A crystal of required density, sought among crystals that contain vanadium

This entry seeks a crystal with a density of 5.811 g/cm³, within 0.200 g/cm³, among 11 crystals that contain vanadium. Each candidate is calculated in turn with PET-OMAD-S, using UPET.

The following table gives the known mean atomic mass of every candidate.

| candidate | mean atomic mass (u) |
|---|---|
| ZrVW (Imma) | 108.7 |
| TaVO5 (P-1) | 44.6 |
| ZrTiVN3 (P-3m1) | 38.7 |
| TiVW2N2 (Imm2) | 82.4 |
| VN (rock salt) | 32.5 |
| TaVN2 (P321) | 65.0 |
| VWSi4 (Cmmm) | 57.9 |
| Nb5V2C3N4 (Imm2) | 47.0 |
| V6SiAs (Pm-3) | 51.1 |
| NbV2B6 (R-3m) | 28.8 |
| TaVSi4 (P2) | 57.4 |

Among crystals that contain vanadium, a higher mean atomic mass has mostly gone with a higher density in earlier results, and the choice is guided by this. For Nb5V2C3N4, the first candidate, the density comes out at 7.650 g/cm³. The result exceeds the target. The next candidate is therefore VN, whose mean atomic mass is lower at 32.5 u, and it yields 6.395 g/cm³. With the result above the target, NbV2B6 follows, having a mean atomic mass of 28.8 u, which is lower. Its result is 5.835 g/cm³. The result falls within the tolerance of the target, so this is the crystal being sought.